**Tuning the lattice parameter a of TiGeO3 (Amm2) through the pressure**

Calculations with PBE in GPAW locate the pressure at which the lattice parameter a of TiGeO3 (Amm2) comes to 3.7538 Å, accepting a deviation of 0.0030 Å. We compute this quantity only at 0, 4, 8 and 16 GPa.

At 0 GPa, the calculation yields 3.7697 Å. The value so far is too high. Since pressure usually shortens the lattice parameters, the next run uses 4 GPa, which gives 3.7675 Å. Moving further, to 8 GPa, gives 3.7518 Å, as the previous step went the right way but stopped short of the target. We reach the target at 8 GPa, where the calculation gives 3.7518 Å. The runs, interpolated, reach precisely 3.7538 Å at approximately 7.49 GPa.